## Screening crystals that contain copper for a chosen formation energy

Which of 11 crystals that contain copper has a formation energy of -0.3042 eV/atom, within 0.0200 eV/atom? To answer this, we calculate the formation energy of one candidate after another with PBEsol in SIESTA. The table below lists the mean nearest-neighbour distance of the candidates, as obtained in earlier calculations.

```
candidate           mean nearest-neighbour distance (Å)
GaCu6Pb (Pmm2)                                   2.5444
TaCu3Se4 (P-43m)                                 2.3997
MnCu3 (Cmmm)                                     2.5394
GaCu6Si (Pmm2)                                   2.5258
CoNiCu2 (Pmmm)                                   2.4481
LiCuPt (Imma)                                    2.5922
NiCuSn8 (C222)                                   2.7167
LaMnCu2 (P4/mmm)                                 2.6808
Mg2CuGeO4 (Cm)                                   2.0366
AlCu2BSe4 (I-4)                                  2.2171
CuAu3 (Cu3Au type)                               2.8150
```

For crystals that contain copper, earlier results indicate that the formation energy is mostly higher where the mean nearest-neighbour distance is larger. The choice of candidate is guided accordingly.

For GaCu6Pb, the first candidate, the formation energy is found to be 0.0825 eV/atom. Too high a value calls for a smaller mean nearest-neighbour distance. The next candidate is TaCu3Se4, at 2.3997 Å, and it yields -0.1666 eV/atom. The value lies above the target, which points to a crystal with a smaller mean nearest-neighbour distance. For AlCu2BSe4, with 2.2171 Å, the result is -0.3168 eV/atom. This meets the requirement, and the search is complete after three runs.